The aim here is to find the biaxial strain in the (0001) plane at which Bi4Te3S3 (R3m) has a mean nearest-neighbour distance of 2.9628 Å to within 0.0030 Å. We address this with r2SCAN+D3(BJ) in VASP. Runs are available at -3, -1.5, 0, +1.5 and +3 % and at no other settings.

Beginning at −3 %, we find 2.9303 Å. The value so far is too low. Since stretching a crystal usually moves its atoms apart, the next run moved to 0 %, which gave 2.9552 Å. From a straight line through the last pair of results, the target should be reached near +0.9 %. The nearest setting available to us is +1.5 %, and it yields 2.9685 Å. None of the settings gives a result within the tolerance. The target, 2.9628 Å, falls between the results for 0 % and +1.5 %, which sit next to each other in the list. Of these, +1.5 % comes closer, with 2.9685 Å, while a straight-line estimate between the two gives about +0.9 %.